### Finding the strain along [100] under uniaxial stress at which GaAlAs2 (P-4m2) reaches a wanted density

At which strain along [100] under uniaxial stress does the density of GaAlAs2 (P-4m2) reach 4.499 g/cm³, within 0.007 g/cm³? We answer this with r2SCAN+D4 calculations in the unnamed code. Runs can be performed at -3, -1.5, 0, +1.5 and +3 %, but not at any intermediate setting.

We start at +3 %, which gives 4.465 g/cm³. Because stretching a crystal usually lowers its density, a value that is too low points toward +1.5 %. That run gives 4.498 g/cm³. The result falls within the tolerance, and no further runs are needed.